The aim is to find the strain along [0001] under uniaxial stress at which the c-axis product of resistivity and mean free path of Y2C (R-3m) reaches 32.4 ×10⁻¹⁶ Ω m², within 0.4 ×10⁻¹⁶ Ω m². Calculations with PBEsol in GPAW answer this. The search is restricted to -1.5, 0, +1.5 and +3 %, since runs are possible at these settings alone.

The initial setting is 0 %. It gives 33.3 ×10⁻¹⁶ Ω m².

The result lies above the target. To find the direction, a second run follows at +3 %, giving 38.8 ×10⁻¹⁶ Ω m².

The last step went the wrong way. The next run is at -1.5 %, on the other side. It gives 31.2 ×10⁻¹⁶ Ω m².

The target of 32.4 ×10⁻¹⁶ Ω m² lies between the results for -1.5 % and 0 %. These two settings are neighbours among those available. Neither result lies within the tolerance. The closer of the two is 0 %, with 33.3 ×10⁻¹⁶ Ω m². A straight line between the two results reaches the target at about -0.6 %.